Calculations with WC, run in GPAW, were set up to find the pressure at which the band gap of Ba2ZnWO6 (Fm-3m) reached 2.894 eV, give or take 0.005 eV. The structures used here had first been relaxed with PBEsol. Only a fixed set of settings was available for the simulations: 0, 2, 4 and 8 GPa.

The initial run was made at 0 GPa and gave 2.945 eV.

Since the first run, at one end of the settings, had landed too high, the remaining candidates all lay on one side of it. The calculation at 4 GPa followed and returned 2.895 eV. That settled it. The result lay within the tolerance, and two runs had been enough.